GaSb (rock salt): steering its shortest interatomic distance with the pressure

We look for the pressure that gives GaSb (rock salt) a shortest interatomic distance of 2.787 Å, within 0.007 Å, using PBEsol calculations in the unnamed code. The available runs cover -2, -1, 0, 0.3, 0.7, 1.5, 3, 5, 7.5 and 10 GPa and nothing in between.

Starting from 0 GPa, the calculation gives 2.848 Å. The value so far is too high. Since pressure usually brings the atoms closer together, the next setting to try is 0.3 GPa, which gives 2.844 Å. Drawing a straight line through the last two points puts the target near 4.57 GPa. The closest setting we can use is 5 GPa, and it yields 2.786 Å. The value meets the target of 2.787 Å within the tolerance. The search is complete after three runs.